# How to screen crystals of four elements for a target minimum direct gap

In this example, the question is which of 13 crystals of four elements has a minimum direct gap of 4.026 eV, within 0.100 eV. We calculate the minimum direct gap for one candidate at a time, using LDA in CP2K. These calculations start from structures that had already been relaxed with PBE.

The mean atomic mass of each candidate is already known, as listed in the table below.

```
candidate    structure  mean atomic mass (u)
AlInCu2O4        P-3m1                  41.6
YScAl2O6         P-3m1                  28.4
Zr2As3PS12          Pm                  45.7
Cd3PbTe2Se2         Pm                 119.7
ZnPb2Te2S         P3m1                 127.8
LaY3B4O12          R32                  32.0
Pb4TeSe2S          R3m                 143.3
Sc4AlInN6         C2/m                  33.8
TiSnPb2O6        Fm-3m                  67.7
ScPb2AsO6        Fm-3m                  63.0
Zn3Cd2TeSe4       Imm2                  86.4
LaYMgO4           I4mm                  45.2
K2CdSiSe4          I-4                  66.8
```

Earlier results for crystals of four elements show that those with a higher mean atomic mass mostly have a smaller minimum direct gap. We can use this to guide the choice.

Starting with LaYMgO4, the calculation yields 2.776 eV.

Because the result is too low, we choose YScAl2O6, whose mean atomic mass of 28.4 u is lower. Its result is 4.037 eV.

Here we have found the crystal we wanted, after two runs.